The task is to find the strain along the line at right angles to a shortest lattice vector under uniaxial stress that brings the band gap of In8Te2Se5S (single layer) to 1.645 eV, within 0.020 eV, using PBE+D3(BJ) in CP2K. These calculations start from structures relaxed earlier with another method, namely PBEsol. Our options for the calculation are -3, -1.5, 0, +1.5 and +3 %. Any answer has to be one of these.

Our first run is at 0 %, and it returns 1.550 eV. Since the value is below the target and one run doesn't show the direction, we add a second run at -1.5 %, which gives 1.643 eV. Here the result is inside the tolerance, and the search is done after two runs.